# The surface energy of films that contain chromium: a screening

Among 13 films that contain chromium, we look for one that reaches a surface energy of 2.501 J/m², within 0.100 J/m², calculating each candidate with SevenNet-l3i5 in SevenNet 0.13.0.

Earlier calculations provide the following values of the mean nearest-neighbour distance for the candidates.

| candidate | crystal structure | film | mean nearest-neighbour distance (Å) |
|---|---|---|---|
| CrTe(001) | rock salt | 14.3 Å | 2.75 |
| Nb2CrCN2(001) | Immm | 13.8 Å | 2.08 |
| CrWB2(010) | Amm2 | 7.6 Å | 1.99 |
| CrSi2(110) | I4/mmm | 8.6 Å | 2.44 |
| NaCrSe2(11-20) | R-3m | 7.4 Å | 2.57 |
| NbCrC(100) | P4/nmm | 7.7 Å | 2.04 |
| Cr2C(10-10) | P-3m1 | 7.3 Å | 1.95 |
| CrWSi4(100) | C2/m | 11.5 Å | 2.54 |
| NaCrS2(11-20) | R-3m | 7.1 Å | 2.42 |
| CrCuS2(11-20) | R3m | 3.5 Å | 2.26 |
| CrAgSe2(11-20) | R3m | 5.6 Å | 2.47 |
| NbCr2WN2(100) | P4/nmm | 9.0 Å | 2.01 |
| Cr3B2(101) | P4/mbm | 7.6 Å | 1.98 |

Among films that contain chromium, a larger mean nearest-neighbour distance mostly goes with a lower surface energy, as earlier results show. The search uses this to choose its candidates.

1. Starting with CrTe(001), we find a surface energy of 0.404 J/m².
2. This is too low, so the next candidate has a smaller mean nearest-neighbour distance: CrCuS2(11-20), with 2.26 Å. It gives 0.379 J/m².
3. Against the rule of thumb, CrCuS2(11-20) takes us further from the target. The mean nearest-neighbour distance does not decide the outcome alone. A smaller mean nearest-neighbour distance should raise the value, so we try Cr2C(10-10) (1.95 Å) and find 2.996 J/m².
4. A linear estimate gives a mean nearest-neighbour distance of about 2.01 Å. NbCr2WN2(100) comes nearest among the remaining candidates, with 2.01 Å, and its result is 2.491 J/m².

That matches the target of 2.501 J/m², and the search stops after four runs.